# Finding the biaxial strain in the (110) plane that gives BeS (zinc blende) a wanted volume per atom

At which biaxial strain in the (110) plane does BeS (zinc blende) have a volume per atom of 14.3 Å³, within 0.1 Å³? We answer this question with SevenNet-0+D3(BJ) calculations in SevenNet. Only the settings -1.5, -0.75, 0, +0.75 and +1.5 % are open to us for calculations.

At −0.75 %, our first run yields 13.9 Å³. The current value is too low, and stretching a crystal usually gives it more volume. The next setting is therefore 0 %. It returns 14.0 Å³. The last two runs suggest, by a straight line, that the target lies at about +2.25 %. We therefore run at +1.5 %, the closest available choice, and get 14.3 Å³. The result falls within the tolerance, so no further run is needed.